For Cs2SnCl6 (Fm-3m), I look for the biaxial strain in the (110) plane at which the band gap comes to 2.575 eV, within 0.005 eV, using PBE in CP2K. I can run the calculations at -3, -2, -1 and 0 % and at no other settings.

The first run, at 0 %, gives 2.606 eV.

The first run was made at an extreme of the available settings, and the value obtained was too high. Only the settings on one side therefore remain, and -1 % is taken next. It gives 2.575 eV. This meets the target 2.575 eV within the tolerance, so no further runs are needed.